Here the search runs over 10 crystals that contain titanium. The aim is a density of 10.1 g/cm³, within 0.2 g/cm³, and each candidate is calculated separately with r2SCAN in VASP. The table below gives the mean atomic mass of each candidate, which is known beforehand.

```
candidate	structure	mean atomic mass (u)
HfTiS4	P2_1/m	59.10
HfTiIr2Si4	Pm	90.39
Hf2TiNbS8	Cmm2	62.85
TiZnBr6	R-3	74.08
Ca2ZrTiO6	Fm-3m	31.52
Ti2TaRu4Mo	P4/mmm	97.11
Zr2HfTiSi4	Pm	65.14
LaTiRuSnO6	F-43m	50.26
HfTi2VO8	Cm	37.76
BaTiAl2O6	I-42m	33.52
```

Among crystals that contain titanium, a higher mean atomic mass has mostly gone together with a higher density in earlier results, and the search makes use of this.

The first candidate is TiZnBr6, whose density comes out as 4.7 g/cm³.

The value falls short, so we pick Ti2TaRu4Mo, whose mean atomic mass is higher at 97.11 u. It yields 10.8 g/cm³.

Joining the last two results by a straight line, we expect the target at a mean atomic mass of about 94.47 u. Among those left, HfTiIr2Si4 (90.39 u) is nearest and gives 10.2 g/cm³.

With this, the crystal that matches the target of 10.1 g/cm³ has been found.